**Tuning the lattice parameter a of CdHgAsCl (P3m1) by pressure**

Aim: to find the pressure at which the lattice parameter a of CdHgAsCl (P3m1) reaches 4.4889 Å, within 0.0040 Å. Method: PET-OMat-S calculations in UPET. The protocol allows calculations at 0, 0.5, 1 and 1.5 GPa and at no intermediate or further settings.

Run 1, at 1 GPa, gives 4.4996 Å. The current result is too high. It is known that pressure usually shortens the lattice parameters, so the search moves to 1.5 GPa, where the value is 4.4819 Å. The search ends without a match. Settings 1 GPa and 1.5 GPa are adjacent, and their results bracket the target of 4.4889 Å, yet both fall outside the tolerance. The closest is 1.5 GPa, giving 4.4819 Å. Linear interpolation between them places the target at about 1.30 GPa.